Calculations with MACE-MPA-0 in MACE are used to find the strain along [0001] under uniaxial stress at which the mean nearest-neighbour distance of ScGaN2 (R-3m) matches 2.186 Å, with a tolerance of 0.001 Å. Runs were possible at -1.5, -0.75, 0, +0.75 and +1.5 % only, and the discussion below is confined to these settings.

At -0.75 %, the initial calculation yields a value of 2.176 Å.

At 0 %, the calculation gives 2.179 Å. This setting was selected because the preceding value was too low and because stretching a crystal usually moves its atoms apart.

A linear estimate based on the last two runs places the target near +1.75 %. The closest setting that can be used is +1.5 %, and there the result is 2.186 Å.

This is sufficiently close to the target value of 2.186 Å, and the search ends here.